# ZnSiN2 (P-6m2): volume per atom as a function of pressure

The question is at which pressure the volume per atom of ZnSiN2 (P-6m2) reaches 11.8 Å³, within 0.1 Å³. Calculations with rev-vdW-DF2 in VASP 6.6.1 answer it. Each run must use one of the settings 0, 1.5, 3 and 6 GPa.

Run one is at 0 GPa. It gives 12.1 Å³. The result up to now is too high. The relevant fact is that pressure lowers the volume per atom. This points toward 3 GPa. At 3 GPa the value is 11.5 Å³. The last two runs define a straight line. It meets the target at about 1.5 GPa. At 1.5 GPa, the nearest setting, the value is 11.8 Å³. This lies within the tolerance, and the search ends.